**Determination of the strain along [100] under uniaxial stress that sets the minimum direct gap of Al3As2P (Imm2)**

Target: a minimum direct gap of 1.716 eV for Al3As2P (Imm2), within 0.008 eV. Variable: strain along [100] under uniaxial stress. Method: revPBE in GPAW. The available settings are restricted to -1, 0, +1 and +2 %.

Run 1 is made at 0 %. Result: 1.700 eV. The result falls short of the target, and one run gives no direction. The second run, at -1 %, yields 1.645 eV. That step went the wrong way. The next run, at +1 %, lies on the other side and gives 1.738 eV. The search stops here without success. 1.716 eV falls between the results for 0 % and +1 %, which are adjacent settings, and neither comes within the tolerance. The nearest value, 1.700 eV, belongs to 0 %. Interpolating linearly gives about +0.4 % for the target.